Calculations with CHGNet 0.3.0+D3(BJ), performed in the chgnet package, are used to determine the biaxial strain in the (0001) plane at which the in-plane stress of Rb4TiPtBr12 (P-3m1) equals -0.54 GPa to within 0.05 GPa. Within this study, a crystal can be evaluated at -1.6, -0.8, +0.8 and +1.6 % only.

The search begins at +0.8 %, where the result is 0.23 GPa.

So far the value is too high. It is known that more stretching needs more tensile stress. The search therefore moves to -1.6 %, and the result is -0.55 GPa.

With this result inside the tolerance, the search is complete after two runs.

An interpolation between runs places the exact value of -0.54 GPa at approximately -1.569 %.